Among 10 crystals that contain beryllium, we look for a refractive index of 1.5, with a tolerance of 0.1. The refractive index is calculated with r2SCAN in the unnamed code, one crystal after another. Earlier calculations give the band gap for every candidate, as listed here.

```json
[
  {"candidate": "ZnBe3Se4", "structure": "P-43m", "band gap (eV)": 3.167},
  {"candidate": "ZnBeTe2", "structure": "R3m", "band gap (eV)": 2.194},
  {"candidate": "MgBe2P2", "structure": "P-3m1", "band gap (eV)": 1.067},
  {"candidate": "Mg4BeSe5", "structure": "I-4", "band gap (eV)": 3.457},
  {"candidate": "ZnBeSe2", "structure": "R3m", "band gap (eV)": 2.895},
  {"candidate": "BeCd4Se5", "structure": "I-4", "band gap (eV)": 1.487},
  {"candidate": "CsBe2BO3F2", "structure": "R32", "band gap (eV)": 6.674},
  {"candidate": "BeCd2Te3", "structure": "Imm2", "band gap (eV)": 1.713},
  {"candidate": "BeCdSeS", "structure": "Pmm2", "band gap (eV)": 2.043},
  {"candidate": "BeTeO4", "structure": "I-4", "band gap (eV)": 3.507}
]
```

The choice is guided by a trend seen in earlier results for crystals that contain beryllium: a larger band gap mostly means a lower refractive index. For BeCd4Se5, the first candidate, the refractive index is 2.5. Too high, so we pick a larger band gap. For BeTeO4, with 3.507 eV, we get 1.7. We need a lower value, so we choose CsBe2BO3F2 with its larger band gap of 6.674 eV. It gives 1.5. The search ends here, since this crystal is the one sought.